The task: find the pressure at which NiSi (Pnma) has a mean nearest-neighbour distance of 2.252 Å, within 0.001 Å. We calculate with PBEsol in Quantum ESPRESSO 7.5. We treat the settings as a discrete list: 0, 2.5, 5 and 10 GPa. A run at any value outside this list is not possible.

The first run, at 2.5 GPa, gives 2.257 Å. The value so far is too high. Since pressure usually brings the atoms closer together, we move to 10 GPa, which gives 2.240 Å. A straight line through the last two runs reaches the target at about 4.7 GPa. The nearest available setting is 5 GPa, which gives 2.251 Å. The result matches 2.252 Å within the tolerance, which ends the search.